We looked for a crystal among 11 crystals that contain iodine whose band gap is 3.26 eV, within 0.10 eV, calculating one candidate at a time using PBE0 in PySCF. Be aware that the structures were not relaxed with the same method. The relaxation was done earlier with PBE+D3(BJ).

Below are the candidates with their mean atomic mass, a property known in advance.

| candidate | mean atomic mass (u) |
|---|---|
| YPbPI2 (P-6m2) | 116.18 |
| AsPI6 (R3) | 108.41 |
| Cd2PI (R3m) | 95.67 |
| Cd2AsI (R3m) | 106.66 |
| AuI (P4_2/ncm) | 161.94 |
| LaAsI6 (R3) | 121.90 |
| LiAlI4 (P-4m2) | 90.25 |
| PI3 (R-3) | 102.92 |
| AsI3 (R-3) | 113.91 |
| LaI3 (R-3) | 129.90 |
| PbI2 (CdI2 type) | 153.67 |

For crystals that contain iodine, previous calculations suggest a simple rule: where the mean atomic mass is higher, the band gap is mostly larger. The next candidate is picked accordingly.

A first calculation for PbI2 yields a band gap of 3.50 eV.

Above the target, so the search turns to a lower mean atomic mass. For LaI3, with a mean atomic mass of 129.90 u, the result is 4.28 eV.

Here LaI3 moved the result away from the target, against expectation from the rule of thumb. The mean atomic mass alone does not settle it, and we go on. Since the value is too high, the next candidate should have a lower mean atomic mass. That is AsPI6, at 108.41 u, and it yields 3.23 eV.

This crystal is the one we were looking for, so the search stops here.